# Which of the crystals of space group Cm meets a target minimum direct gap

Among 10 crystals of space group Cm, one with a minimum direct gap of 1.5 eV within 0.2 eV is the goal. We compute the minimum direct gap candidate by candidate with HSE06@PBE in GPAW. All calculations start from structures that PBEsol had already relaxed. The following table gives the known mean atomic mass of all candidates.

\begin{tabular}{lr}
\hline
candidate & mean atomic mass (u) \\
\hline
Bi3SbTe5Se & 146.6 \\
Bi3SbTe3S3 & 122.8 \\
Al2GaIn3Sb6 & 99.9 \\
Mg5ZnO6 & 23.6 \\
Al2GaBN4 & 23.8 \\
Zn4Te3S & 84.5 \\
Al3Ga3As2N4 & 41.3 \\
Al3Ga3P2N4 & 34.0 \\
GaAlN2 & 31.2 \\
Mg2SiGeO6 & 24.5 \\
\hline
\end{tabular}

Earlier results for crystals of space group Cm show that those with a higher mean atomic mass mostly have a smaller minimum direct gap, and this guides the choice of the next candidate.

For the first candidate, Al3Ga3As2N4, the calculation gives 2.9 eV.

The value lies above the target, and Zn4Te3S, with a higher mean atomic mass of 84.5 u, comes next. The calculation yields 1.5 eV.

This crystal is the one the search looks for, so the search ends.